Here is the question. Which of these 12 crystals of space group I4/mmm has a band gap of 10.0 eV, within 0.3 eV? We calculate the band gap one candidate at a time, with HSE06 in the unnamed code. One point on the geometry. The structures come from an earlier relaxation with PBEsol.

The mean atomic mass is available for all candidates. Here are the values:

```
candidate,mean atomic mass (u)
NaLi4F5,15
La2Sb,133
K2Na3I5,78
Tl2Pb3O5F2,96
K2Na3Cl5,32
ZnGe2H6,24
K2Na3F5,24
K2Na4MnCl8,34
BaCo2Ge2,80
LaRh2Ge2,98
YSc2AlN4,33
K2Na3Br5,55
```

We can lean on earlier results for crystals of space group I4/mmm. In those, the band gap is mostly smaller where the mean atomic mass is higher. So we pick candidates with that in mind.

We start with K2Na3Br5. The result is 5.3 eV. That is too low. So we want a crystal whose mean atomic mass is lower. We take NaLi4F5, with a mean atomic mass of 15 u. It gives 10.2 eV. NaLi4F5 meets the target. It gives 10.2 eV. The search took two runs.